# Determination of the biaxial strain in the (10-10) plane that yields a prescribed density in Ge (P6_3/mmc)

The biaxial strain in the (10-10) plane at which the density of Ge (P6_3/mmc) reaches 5.301 g/cm³, within 0.009 g/cm³, is sought here by calculations with MACE-MPA-0+D3(BJ) in MACE. The settings considered here are restricted to -2.4, -1.6, -0.8 and 0 %.

At 0 %, a value of 5.248 g/cm³ is obtained. It is known that stretching a crystal usually lowers its density. With the current value too low, the calculation was therefore repeated at -0.8 %, which yielded 5.306 g/cm³. The result is therefore sufficiently close to the target of 5.301 g/cm³, and no further runs were needed.